Using r2SCAN in VASP, we will calculate the formation energy of 14 crystals that contain gallium one by one until we find one at -2.6201 eV/atom, allowing a deviation of 0.1000 eV/atom.

Earlier calculations give the mean nearest-neighbour distance of each candidate, listed in the table below.

```
candidate           mean nearest-neighbour distance (Å)
AlGa5As6 (P3m1)                                   2.453
AlGaBi2Sb4 (I-42m)                                2.781
Zn2GaAgS4 (Pmn2_1)                                2.322
Y2GaInN4 (Pm)                                     2.087
AlGa2In3Te6 (Cm)                                  2.949
LuGaO3 (Pnma)                                     2.022
GaHgRe2 (P4/mmm)                                  2.664
Al2GaInSbAsP2 (Cm)                                2.467
Ga4TeSeS2 (Fmm2)                                  2.531
TaGaO4 (C2/m)                                     1.892
GaP (rock salt)                                   2.558
Al2GaAs3 (Imm2)                                   2.456
Al3Ga2Sb5 (Imm2)                                  2.664
Ta3NbGa4O16 (C2)                                  1.928
```

For crystals that contain gallium, earlier results show a common pattern: when the mean nearest-neighbour distance is larger, the formation energy is mostly higher as well. Let's use that to pick candidates.

First on the list is GaHgRe2, which gives a formation energy of 0.7086 eV/atom. That is too high, so next is a crystal with a smaller mean nearest-neighbour distance: TaGaO4, at 1.892 Å. It gives -2.7006 eV/atom. That value is close enough to the target of -2.6201 eV/atom, and this crystal is the one the search was after. It took two runs.